## Matching a target minimum direct gap within a set of sheets that contain selenium

This page tracks a search through 12 sheets that contain selenium for a minimum direct gap of 1.480 eV within 0.030 eV, with each candidate calculated separately in CP2K at the optB88-vdW level. For each candidate, the mean nearest-neighbour distance is known from earlier work, and the table below summarises it.

\begin{tabular}{lrr}
\hline
candidate & form & mean nearest-neighbour distance (Å) \\
\hline
WTeSe & single layer & 2.638 \\
Bi5SbSe9 & single layer & 2.913 \\
Ge2SeS & 3 layers & 2.519 \\
BiSbTe2Se & 2 layers & 3.075 \\
HfSeS & 3 layers & 2.587 \\
GaIn3Se4 & 2 layers & 2.620 \\
PtSnSe4 & 3 layers & 2.596 \\
InSbTe2Se & single layer & 2.980 \\
Ge5Pb3Se5S3 & single layer & 2.615 \\
GeSe & single layer & 2.584 \\
MoSeS & single layer & 2.484 \\
ZrSe2 & single layer & 2.712 \\
\hline
\end{tabular}

Since earlier results for sheets that contain selenium show that those with a larger mean nearest-neighbour distance mostly have a smaller minimum direct gap, we let the mean nearest-neighbour distance guide which candidate comes next.

Starting with Ge5Pb3Se5S3, the minimum direct gap is 1.144 eV.

Below target. A candidate with a smaller mean nearest-neighbour distance is taken: MoSeS, mean nearest-neighbour distance = 2.484 Å, giving 1.527 eV.

The linear estimate from the last two results is a mean nearest-neighbour distance of about 2.500 Å, so we take Ge2SeS, whose mean nearest-neighbour distance of 2.519 Å is nearest among those left. It gives 1.289 eV.

The search ends here without a match. Going by the results so far and the rule that guided the search, the crystal we are after should have a mean nearest-neighbour distance between 2.484 Å and 2.519 Å, but none of the candidates we have not yet tried falls in that range. The closest result came from MoSeS, at 1.527 eV.